The aim is to find the biaxial strain in the (001) plane for which Yb2SO (P4/mmm) has an in-plane stress of -2.54 GPa, to within 0.50 GPa. Calculations with MACE-MPA-0+D3(BJ), carried out in MACE, serve this purpose. For this purpose, computations are limited to the values -2, -1, +1 and +2 %.

An initial calculation at +1 % yields 2.64 GPa. The result so far is too high. The relation that more stretching needs more tensile stress determines the side on which the search continues, and the calculation at -1 % yields -2.86 GPa. The result is therefore close enough to the target of -2.54 GPa, and the search ends after two runs. Interpolating between the calculated points, the target of exactly -2.54 GPa would be reached at approximately -0.88 %.